## Finding the right share of Te replaced by Se for a chosen mean nearest-neighbour distance in CdSnPbTe3 (Cm)

The question here is which share of Te replaced by Se brings the mean nearest-neighbour distance of CdSnPbTe3 (Cm) to 2.94 Å, within 0.01 Å. We answer it with PBEsol calculations in VASP 6.6.1. Results can be obtained for 0, 33.3, 66.7, 83.3 and 100 % and nothing in between.

At 66.7 %, the first calculation comes out at 2.91 Å. That lies below the target. To see which way to go, a second run is made at 83.3 %, and it gives 2.90 Å.

The result moved away from the target, so we turn around and try 0 %, which gives 3.08 Å. With the target caught between 0 % and 66.7 %, 33.3 % is the natural next step. It gives 2.94 Å. This is close enough to the target of 2.94 Å, and the search stops.